We sought which of 13 crystals that contain fluorine has a band gap of 12.3 eV, within 0.2 eV, calculating the band gap one candidate at a time with G0W0@PBE in VASP. The geometries were taken from earlier relaxations performed with PBE. For every candidate, the mean atomic mass was available beforehand and is given below.

```
candidate	mean atomic mass (u)
CsRbF2 (P4/mmm)	64
LiHF2 (R-3m)	11
KAsF6 (R-3)	29
K2PtF6 (P-3m1)	43
BaMgF4 (P4/mmm)	40
LiAgF2 (P3m1)	38
LaOF (half-Heusler)	58
K2SiF6 (Fm-3m)	24
BaClF (P4/nmm)	64
Cs2RbInF6 (Fm-3m)	58
Tl2SiF6 (Fm-3m)	61
NaHF2 (R-3m)	15
Li2HfF6 (P-31m)	34
```

Since earlier results for crystals that contain fluorine show that a higher mean atomic mass mostly goes with a smaller band gap, the candidates are chosen with this in mind.

The search starts with BaClF, which yields a band gap of 8.0 eV. With the result below the target, we turned to Li2HfF6, whose mean atomic mass of 34 u is lower, and found 11.7 eV. On a linear estimate from the two most recent results, the target corresponds to a mean atomic mass near 29 u. The closest remaining candidate is KAsF6, at 29 u. Its result is 9.7 eV. For KAsF6, the result moved away from the target rather than toward it, indicating that more than the mean atomic mass is at play. As the result is too low, LiHF2 was taken next because of its lower mean atomic mass, 11 u, and it gives 12.4 eV. Since this lies within the tolerance, this crystal is the one that was looked for, and four runs were needed in all.